Goal: the pressure at which Zr3HfO8 (I-42m) has a lattice parameter c of 10.3935 Å, within 0.0200 Å. Calculations with r2SCAN in the unnamed code. Runs are possible only at 0, 3, 6 and 12 GPa.

At 0 GPa the result is 10.4433 Å. Pressure usually shortens the lattice parameters. With the value too high, this points to 6 GPa, which gives 10.2917 Å. The last two points, joined by a straight line, give about 2.0 GPa. Closest available is 3 GPa, giving 10.3629 Å. No setting meets the target. The target of 10.3935 Å lies between the results for 0 GPa and 3 GPa, but neither is within tolerance. Closest is 3 GPa, with 10.3629 Å. A straight line between the two results reaches the target at about 1.9 GPa.